Searching crystals that contain zinc for a target transverse speed of sound

Here, 17 crystals that contain zinc are candidates. One of them should have a transverse speed of sound of 1.989 km/s, within 0.040 km/s. The candidates are calculated one by one with Stillinger-Weber, using LAMMPS.

Earlier calculations give the following values of volume per atom for the candidates.

| candidate | structure | volume per atom (Å³) |
|---|---|---|
| Zn3Cd2Te2S3 | R3m | 24.98 |
| Zn5TeSe3S | Imm2 | 23.45 |
| Zn8Te5Se2S | Pm | 25.86 |
| ZnCdHgSe3 | C222_1 | 26.08 |
| Zn2Cd9HgS12 | Cm | 23.97 |
| ZnCdHgS3 | Imm2 | 23.10 |
| Zn3HgSeS3 | R3m | 21.92 |
| ZnCd3Se3S | Amm2 | 25.60 |
| ZnCd5SeS5 | P31m | 24.44 |
| Zn2Cd2Te3Se | P3m1 | 29.46 |
| Zn3CdSe2S2 | R3m | 22.46 |
| Zn3Cd6HgTe8Se2 | C2 | 30.90 |
| Zn2CdSe2S | Cm | 23.36 |
| Zn5CdHg2Te8 | Pm | 30.27 |
| HgZnTe2 | R3m | 30.88 |
| Zn4TeSe2S | P1 | 23.56 |
| ZnHgS2 | P3m1 | 22.31 |

Earlier results are available for crystals that contain zinc. They show that those with a larger volume per atom mostly have a lower transverse speed of sound, and the candidates are chosen accordingly.

The search begins with Zn3Cd6HgTe8Se2. It gives 1.863 km/s.

The result is too low. A smaller volume per atom is therefore sought. Zn2Cd2Te3Se is chosen (29.46 Å³), and it gives 1.979 km/s.

This crystal meets the requirement. The search is finished after two runs.